Tuning the density of PtS (P4_2/mmc) by biaxial strain in the (001) plane

For PtS (P4_2/mmc), the biaxial strain in the (001) plane is sought that gives a density of 10.55 g/cm³ to within 0.02 g/cm³. Each setting is evaluated with PBEsol in VASP. Calculations are available only at -2, -1, 0, +1 and +2 %, so the question can be answered only for these settings.

At 0 %, the initial calculation yields 10.30 g/cm³.
As the result is too low and stretching a crystal usually lowers its density, the search moves to −1 %. That run gives 10.42 g/cm³.
The last two runs, joined by a straight line, point to roughly −2.1 %. Since −2 % is the nearest setting available, it is calculated next and gives 10.54 g/cm³.
This lies within the tolerance, and the search ends.

The following table collects every run described in this article, arranged in the sequence in which it was performed.

| strain (%) | density (g/cm³) |
|---|---|
| 0 | 10.30 |
| −1 | 10.42 |
| −2 | 10.54 |